At which isotropic strain does ZnO (wurtzite) have a band gap of 0.85 eV? We accept a deviation of 0.01 eV. The calculations use PBE in the unnamed code. Only the settings -3, -2.4, -1.8, -1.2, -0.6 and 0 % can be used for the runs.

We start at 0 %. The result is 0.74 eV. The result of the first run, at an end setting, is too low. This leaves settings on one side only. So -0.6 % is the next choice. It gives 0.77 eV. A linear estimate from the last two runs gives about -2.20 %. The nearest setting available is -2.4 %. There we get 0.85 eV. We are close enough to 0.85 eV now, so we stop. In total we made three runs.